Sc2P3H3O9 (P6_3/m): matching a target volume per atom by adjusting the biaxial strain in the (0001) plane

This search asks which biaxial strain in the (0001) plane gives Sc2P3H3O9 (P6_3/m) a volume per atom of 15.5 Å³, within 0.1 Å³. The calculations are done with PBE in the unnamed plane-wave code. Runs can be done at 0, +1.2, +2.4 and +3.6 %, but not at any setting in between or beyond.

Our starting point is +2.4 %, which gives 15.1 Å³. Physics helps here: stretching a crystal usually gives it more volume. As the current value is too low, we move to +3.6 %. The result is 15.5 Å³. This result is close enough, so no further runs are needed.